For CdAu (R-3m), which share of Cd replaced by Zn gives a lattice parameter c of 13.2873 Å, within 0.0500 Å? I find out by running PBEsol calculations in VASP 6.6.1. For this exercise, runs are possible at 0, 25, 50, 75 and 100 % only.

Starting at 0 %, I obtain 13.9649 Å.

Too high on the first run, at a setting that cannot be pushed further: so the remaining candidates all lie on one side. The next run uses 25 % and gives 13.8043 Å.

The last step went the right way but not far enough, so I go further, to 50 %. This gives 13.5972 Å.

I moved in the right direction but fell short, so the next run is at 100 %, further on. It gives 12.9578 Å.

According to a linear estimate from the last two runs, about 74 % should hit the target. The nearest available choice is 75 %. It yields 13.3209 Å.

This is within the tolerance of the target, so I stop here after five runs.

For reference, I collect every run from the steps above in the following table, in the order in which they were made.

| share replaced (%) | c (Å) |
|---|---|
| 0 | 13.9649 |
| 25 | 13.8043 |
| 50 | 13.5972 |
| 100 | 12.9578 |
| 75 | 13.3209 |